## Choosing from crystals that contain nitrogen on the basis of maximum zone-centre phonon frequency without LO shift

The 8 crystals that contain nitrogen considered here are calculated one at a time with PBE in VASP 6.6.1, until one gives a maximum zone-centre phonon frequency without LO shift of 796.01 cm⁻¹ within 10.00 cm⁻¹. Earlier calculations give the mean nearest-neighbour distance of every candidate, as set out in the following table.

| candidate | structure | mean nearest-neighbour distance (Å) |
|---|---|---|
| Y3In2N5 | R-3m | 2.4067 |
| YAl3N4 | P3m1 | 1.9400 |
| YTaN2F2 | P-4m2 | 2.1016 |
| Hf3InN4 | Pm-3m | 2.2986 |
| YInN2 | I4_1/amd | 2.3289 |
| SrN2 | I4/mmm | 1.6772 |
| Ni4N | Pm-3m | 2.0195 |
| Sc3In2N5 | C2/m | 2.2570 |

Among crystals that contain nitrogen, a larger mean nearest-neighbour distance has mostly gone with a lower maximum zone-centre phonon frequency without LO shift in earlier results, and the choice is guided by this.

1. Starting with YTaN2F2, one obtains 585.17 cm⁻¹.
2. The value lies below the target, so YAl3N4, whose mean nearest-neighbour distance of 1.9400 Å is smaller, is calculated next, giving 790.99 cm⁻¹.

The result falls within the tolerance of the target, so this is the crystal being sought.